Here we search for the strain along [11-20] under uniaxial stress that gives Sc2Ge2Te5 (P-3m1) a volume per atom of 28.53 Å³, within 0.03 Å³, using rev-vdW-DF2 in VASP. Only the settings -1.2, 0, +1.2 and +2.4 % are available for runs.

Start with −1.2 %: the result is 28.35 Å³. Because stretching a crystal usually gives it more volume, a value that is too low points to 0 %. That run gives 28.54 Å³. This meets the target within the tolerance, and the search ends. For exactly 28.53 Å³, interpolation between the runs gives about −0.06 %.